Using PBEsol in VASP 6.6.1, the distance to the site's neighbours of ScTaB4 (Pmmm) is calculated at several values of the share of B replaced by P until it comes to 1.946 Å, within 0.006 Å. The calculations are limited to 0, 6.25, 12.5 and 25 %, and no other settings are possible.

Starting at 25 %, the value comes out as 1.983 Å. First run: extreme setting, value too high. Only the settings on one side remain, so 12.5 % comes next. Result: 1.943 Å.

With this, the target 1.946 Å is met within the tolerance. The search is complete. If the runs are interpolated, the value 1.946 Å is reached at roughly 13.44 %.